The aim is to identify which of 10 crystals that contain lithium has a formation energy of -0.889 eV/atom, within 0.080 eV/atom. The formation energy is calculated for one candidate at a time with PBE in ABINIT 10.8.3.

Values of mean nearest-neighbour distance from earlier calculations are given for all candidates in the following table.

```
candidate	structure	mean nearest-neighbour distance (Å)
SrLi2Ta2O7	I4/mmm	2.05
LiMgN	half-Heusler	2.17
Li2TaNbO6	P4mm	1.94
Na7LiO4	P-43m	2.37
SrLi2Ta2Se7	I4/mmm	2.63
LiGaO2	P4/mmm	1.92
LiAsO2	R-3m	2.21
Sr2Li2AsP	Pmm2	2.75
Na5Li3O4	P-43m	2.29
K4LiAlF8	C2/m	2.13
```

For crystals that contain lithium, earlier results indicate that the formation energy is mostly higher where the mean nearest-neighbour distance is larger. The candidates are chosen on this basis.

A first calculation for LiAsO2 gave a formation energy of -1.173 eV/atom. As the last result is too low, Na5Li3O4, with a larger mean nearest-neighbour distance (2.29 Å), was calculated next and gave -1.298 eV/atom. The value obtained for Na5Li3O4 runs counter to the rule of thumb, indicating that the mean nearest-neighbour distance is not all that matters. The search is therefore continued. To bring the value up, the next pick had a larger mean nearest-neighbour distance. It was Na7LiO4, whose mean nearest-neighbour distance was 2.37 Å, and the result was -1.209 eV/atom. A linear estimate from the last two points places the target near a mean nearest-neighbour distance of 2.66 Å. The closest remaining candidate is SrLi2Ta2Se7, at 2.63 Å, which yielded -0.895 eV/atom. The result lies within the tolerance, and the crystal is taken as the one that was looked for.